Target: a bulk modulus of 50 GPa, within 3 GPa, among 13 crystals of space group P1 that contain phosphorus. Each candidate is calculated in turn with PET-MAD-S 1.6 in UPET.

The table below lists the formation energy of each candidate, taken from earlier calculations.

| candidate | formation energy (eV/atom) |
|---|---|
| Ga2InB3As2P4 | −0.08 |
| Al5InSbAs3P2 | −0.52 |
| Al2In4SbAs3P2 | −0.41 |
| Al7GaP4N4 | −0.85 |
| Ga2In2SbAsP2 | −0.33 |
| TaNb3As3P | −0.82 |
| Zn2Pb2SbAsP2 | −0.07 |
| Al2GaIn3As4P2 | −0.47 |
| AlGa2InSb3P | −0.25 |
| AlGaIn6P8 | −0.41 |
| Ga4In4As3P5 | −0.41 |
| Al2GaAs2P | −0.59 |
| Al5SbAs2P2 | −0.56 |

As earlier results for crystals of space group P1 that contain phosphorus show, a higher formation energy usually means a lower bulk modulus. Candidates are chosen with this in mind.

First up is AlGaIn6P8, at 68 GPa. The value is above target. A higher formation energy should help, so AlGa2InSb3P (formation energy −0.25 eV/atom) was run next and gives 51 GPa. This is the crystal the search was looking for, so it ends here.